Biaxial strain in the (001) plane as a route to a target net spin moment per atom in FeRh (CsCl type)

For FeRh (CsCl type), we seek the biaxial strain in the (001) plane at which the net spin moment per atom comes to 2.112 μB within 0.003 μB, using PBEsol calculations in GPAW. Calculations are available only at -4.5, -3, -1.5 and 0 %, so the answer must be chosen from these settings.

In the first run, at -3 %, the value obtained is 2.079 μB.

The value is below the target. As a single point gives no direction, the next run is at 0 %, which yields 2.112 μB.

The result is within the tolerance, which ends the search after two runs.